This entry searches for the biaxial strain in the (0001) plane at which the minimum direct gap of BN (P-6m2) is 5.263 eV, allowing 0.020 eV. r2SCAN calculations in Quantum ESPRESSO 7.5 supply the values. Before these calculations, all structures were relaxed with rev-vdW-DF2. The calculations can be set up at -4.5, -3, -1.5 and 0 %, and at no other settings.

The first run, at 0 %, gives 5.134 eV. The value from the first run, taken at an end of the range, was too low. The settings left to try all lie on the same side of it. Of these, -1.5 % is next, with a result of 5.262 eV. With this result inside the tolerance, the search is complete after two runs.